### Screening of crystals that contain germanium for basal-plane lattice thermal conductivity at 300 K

The objective is to find, among 15 crystals that contain germanium, a crystal whose basal-plane lattice thermal conductivity at 300 K is 14.32 W/(m K) within 3.00 W/(m K). Each candidate is calculated separately with PBEsol in VASP 6.6.1. Earlier calculations provide the Debye temperature for each candidate. These values are given in the following table.

| candidate | elastic Debye temperature (K) |
|---|---|
| CdGeN2 (R-3m) | 481 |
| GeO2 (I4_1/amd) | 610 |
| MgGeO3 (R-3) | 697 |
| MgGeAs2 (I-42d) | 280 |
| GeSiC2 (P-4m2) | 881 |
| Si3Ge (P-4m2) | 521 |
| CdGeAs2 (I-42d) | 258 |
| MgGeP2 (I-42d) | 377 |
| LiGeBSe4 (I-4) | 236 |
| Si3Ge (P3m1) | 518 |
| GeSe (R3m) | 287 |
| SiGe5N8 (R-3m) | 832 |
| MgGa2GeN4 (I-4) | 621 |
| Hg2GeSnAs4 (I-4) | 215 |
| Zr3Ge3N8 (R-3m) | 519 |

Previous results for crystals that contain germanium suggest that a higher Debye temperature is mostly accompanied by a higher basal-plane lattice thermal conductivity at 300 K. The next candidate is chosen on this basis.

Starting with Si3Ge (P-4m2), the calculation yields a basal-plane lattice thermal conductivity at 300 K of 73.48 W/(m K).

With the result too high, a candidate with a lower Debye temperature is selected, namely GeSe at 287 K. It yields 4.13 W/(m K).

Since the result falls short of the target, the next candidate should have a higher Debye temperature. This is MgGeP2 (377 K), which gives 15.71 W/(m K).

This crystal meets the target of 14.32 W/(m K) within the tolerance and is the one sought.